Setting the share of Se replaced by Te to match a wanted formation energy for GeSnSe4 (single layer)

Goal of this workflow: a formation energy of -0.2128 eV/atom (within 0.0100 eV/atom) for GeSnSe4 (single layer), reached by adjusting the share of Se replaced by Te. Each run is a PBE calculation in VASP. You can choose from 0, 25, 50, 75 and 100 %. Other settings cannot be run.

The first run, at 50 %, gives -0.0621 eV/atom. That is too high, and one run does not tell us which way to go, so we try 100 % next. It gives 0.0253 eV/atom. That moved away from the target. We go the other way, to 25 %, and get -0.1474 eV/atom. We are getting closer but are not there yet, so we continue to 0 % and obtain -0.2123 eV/atom. Since the value is within the tolerance, the workflow stops at this point.